## Volume per atom of Mo (bcc) as a function of pressure

Goal: find the pressure at which the volume per atom of Mo (bcc) reaches 15.29 Å³, within 0.02 Å³. Calculations with PBEsol in the unnamed code are used to answer this. Of all possible settings, only 0, 0.9, 22.5 and 30 GPa can be used in a run.

The search starts at 0 GPa, which gives 15.33 Å³. With the value too high and the fact that pressure lowers the volume per atom, 0.9 GPa is the next setting to run. It yields 15.28 Å³. Close enough to 15.29 Å³. Done after two runs.